At which strain along [100] under uniaxial stress does the Fermi velocity of CuSnO2 (P4mm) come to 3.878 ×10⁵ m/s, within 0.005 ×10⁵ m/s? We answer this with calculations using r2SCAN+D3(BJ) in GPAW. A relaxation with PBE+D3(BJ) precedes these calculations and fixes the structures. The setup permits runs at -3, -2, -1 and 0 %. No intermediate or further settings enter the calculation.

We begin with a run at -2 %. It gives 3.909 ×10⁵ m/s. We are above the target and do not yet know the direction, so we probe -1 %. The result is 3.880 ×10⁵ m/s. This lies within the tolerance, and the search ends after two runs.